**Search among films with (11-20) faces that contain arsenic for a wanted electron affinity**

Calculations with r2SCAN in the unnamed plane-wave code were run one candidate at a time to find which of 9 films with (11-20) faces that contain arsenic had an electron affinity of 4.94 eV, within 0.09 eV.

For each candidate, the mean nearest-neighbour distance was available from previous calculations. These values are listed here.

```
candidate           crystal structure    film  mean nearest-neighbour distance (Å)
Ga5As3P2(11-20)                   R3m   5.9 Å                                2.387
SrMg2As2(11-20)                 P-3m1  17.6 Å                                2.746
BaMg2As2(11-20)                 P-3m1   8.9 Å                                2.749
AlInSbAs(11-20)                  P3m1  13.0 Å                                2.544
AlIn4Sb3As2(11-20)                R3m   4.5 Å                                2.630
ZnAl4As4Se(11-20)                 R3m   4.0 Å                                2.372
ZnInAsTe(11-20)                   R3m   6.4 Å                                2.523
AlGa2SbAs2(11-20)                P3m1  10.3 Å                                2.473
Ga2BSbAs2(11-20)                 P3m1   5.8 Å                                2.272
```

Earlier results for films with (11-20) faces that contain arsenic showed that those with a larger mean nearest-neighbour distance mostly had a smaller electron affinity, and this guided the choice of candidates.

The calculation for the first candidate, BaMg2As2(11-20), gave 2.47 eV. With the result too low, we chose Ga2BSbAs2(11-20), whose mean nearest-neighbour distance of 2.272 Å was smaller. Its calculation gave 4.90 eV. That result matched 4.94 eV within the tolerance, so the search stopped after two runs.